Matching a wanted minimum direct gap with one of the crystals of two elements

Here the search runs over crystals, not settings: 11 crystals of two elements, each calculated in turn with r2SCAN+D3(BJ) in GPAW 26.7.0, until one has a minimum direct gap of 0.78 eV within 0.10 eV.

We already have the mean atomic mass for all of them, as listed below.

| candidate | structure | mean atomic mass (u) |
|---|---|---|
| HgTe | P3_221 | 164 |
| Bi2S3 | R-3m | 103 |
| AlP | zinc blende | 29 |
| SnS2 | CdI2 type | 61 |
| Sb2Se3 | C2/m | 96 |
| As2Se3 | Pnma | 77 |
| GaP | zinc blende | 50 |
| MgSe2 | Pa-3 | 61 |
| P2O3 | Fd-3m | 22 |
| SF6 | Im-3m | 21 |
| TiS2 | P6_3mc | 37 |

Earlier results for crystals of two elements show that those with a higher mean atomic mass mostly have a smaller minimum direct gap. We use this to guide the choice.

The first candidate is GaP, with a minimum direct gap of 2.40 eV.

To come down, we choose As2Se3, whose mean atomic mass is higher, at 77 u. Its result is 0.97 eV.

The last two results give a linear estimate of about 81 u for the mean atomic mass. Of the remaining crystals, Sb2Se3, at 96 u, is nearest, and it gives 0.83 eV.

That is close enough to the target of 0.78 eV, so this crystal is the answer.